The task is to find the biaxial strain in the (001) plane that brings the strain normal to the plane of ZrHfO4 (Pc) to −0.3 %, within 0.1 %. Each run uses PET-OMat-S in UPET 0.3.1. Only the settings -1, -0.5, +0.5 and +1 % are available for this search.

The first run, at +1 %, gives −0.7 %. The current value is too low. It is known that a crystal that is stretched in a plane usually gets thinner across it. This points the search to +0.5 %, and the run there gives −0.3 %. This result is close enough to −0.3 %, and the search ends after two runs.